We want the pressure at which the band gap of Cd5SeS4 (R3m) reaches 0.94 eV, within 0.01 eV. vdW-DF-C09 calculations in SIESTA answer this. We restrict the search to the settings we can compute, which are 0, 2, 4 and 6 GPa.

We start at 2 GPa. The result is 0.86 eV. The result lies too low. A single run cannot show the trend. We test 0 GPa and get 0.78 eV. The linear estimate from the last two runs is about 4.0 GPa. The nearest setting we can use is 4 GPa. The result is 0.94 eV. This lies within the tolerance of the target, so the search ends.

Read the table from top to bottom to follow the runs as they happened.

```
pressure (GPa)	band gap (eV)
2	0.86
0	0.78
4	0.94
```